Out of 13 crystals with the rock-salt structure, one with a lattice parameter a of 4.9217 Å is wanted, within 0.0600 Å. The lattice parameter a of each candidate is calculated separately, with PBE in VASP 6.6.1. For each candidate, the mean atomic mass is already known and is given in the following table.

| candidate | mean atomic mass (u) |
|---|---|
| AgBr | 93.9 |
| EuTe | 139.8 |
| HoS | 98.5 |
| LiH | 4.0 |
| AgTe | 117.7 |
| AsS | 53.5 |
| PbSb | 164.5 |
| CdAs | 93.7 |
| GaAs | 72.3 |
| ErSb | 144.5 |
| ZrB | 51.0 |
| SnO | 67.4 |
| SnP | 74.8 |

For crystals with the rock-salt structure, earlier results indicate that the lattice parameter a is mostly larger where the mean atomic mass is higher. The choice of candidates follows this trend. The first candidate is CdAs, and its lattice parameter a comes out at 5.6654 Å. The result is above the target. We therefore move to a crystal with a lower mean atomic mass, namely ZrB (51.0 u), which gives 4.9052 Å. This is the crystal the search was looking for.